The search covers 8 crystals of space group P6/mmm. The goal is a density within 0.10 g/cm³ of 5.25 g/cm³, computed with r2SCAN+rVV10 in VASP 6.6.1 for one candidate after another.

The mean atomic mass of each candidate is known in advance and given below.

```
candidate,mean atomic mass (u)
VB2,24.19
KIn9Ni2,99.16
BaPd5,111.57
NbB2,38.18
PbSb,164.48
TaB2,67.52
MoB2,39.19
KIn9Co2,99.20
```

Earlier results for crystals of space group P6/mmm show that those with a higher mean atomic mass mostly have a higher density. This guides the choice.

1. The search starts with MoB2, which yields 7.46 g/cm³.
2. The value is too high. Moving to a lower mean atomic mass, we take VB2, whose mean atomic mass is 24.19 u, and obtain 5.18 g/cm³.

This crystal is the match, and the search concludes.